In this exercise we ask at which share of Si replaced by Sn the lattice parameter b of Si5Ge3 (Cm) reaches 4.3910 Å, within 0.0200 Å. We answer the question with PBE calculations in CP2K. You are limited to the settings 0, 40, 60 and 80 %, and no runs can be made at values in between.

A first run at 0 % gives a value of 3.9422 Å.

Run one took an extreme setting and fell short. Settings on one side are all that is left. Trying 60 % gives 4.2736 Å.

A straight line through the last two runs reaches the target at about 81 %. The nearest available setting is 80 %, and it gives 4.3902 Å.

The result is within the accepted tolerance, so we can stop.